Among 12 crystals of space group P2_1/m that contain sulfur, one with a band gap of 1.21 eV is wanted, to within 0.20 eV. The band gap is obtained for each candidate in turn with r2SCAN, using GPAW.

Each candidate is listed below together with its mean atomic mass, which is already known.

| candidate | mean atomic mass (u) |
|---|---|
| CsLuSeS | 105 |
| Rb2Li2SeS | 49 |
| SnSO3 | 40 |
| NaHS | 19 |
| TiMoS3 | 48 |
| SrSO3 | 34 |
| Ba2GeSe2S2 | 81 |
| NbMoS3 | 57 |
| HfTiS4 | 59 |
| BaCSNCl | 46 |
| PbSO3 | 57 |
| TaNbS5 | 62 |

Among crystals of space group P2_1/m that contain sulfur, a higher mean atomic mass has mostly gone with a smaller band gap in earlier results, and the choice of candidates is guided by this. First, SnSO3 is calculated, giving a band gap of 3.29 eV. Too high, so the search moves to a higher mean atomic mass. TaNbS5, at 62 u, yields 1.17 eV. This is the crystal sought, as its value is close enough to 1.21 eV.